Here the candidates are 9 crystals of three elements, and the target is a band gap of 4.17 eV within 0.10 eV. We compute it with evGW0@PBEsol in VASP for one crystal at a time. Before the calculations, all structures were relaxed with a different method, PBEsol.

As a guide we use the mean atomic mass, known for all candidates and listed below.

```
candidate  structure  mean atomic mass (u)
GaInP2          P3m1                    62
GaAlP2          P3m1                    40
InAgS2          R-3m                    72
Al3InP4         Amm2                    40
VCu3S4         P-43m                    46
InAgO2          R-3m                    64
MgZnS2         P-4m2                    38
CdZnS2          P3m1                    60
MgZnS2          P3m1                    38
```

Earlier results for crystals of three elements show that those with a higher mean atomic mass mostly have a smaller band gap. We use this to decide which candidate to try next.

For CdZnS2, the first crystal we calculate, the band gap is 2.54 eV. With the value too low, the next choice is MgZnS2 (P-4m2), which has a lower mean atomic mass of 38 u and gives 4.22 eV. This is the crystal that meets the target of 4.17 eV, so the search is complete.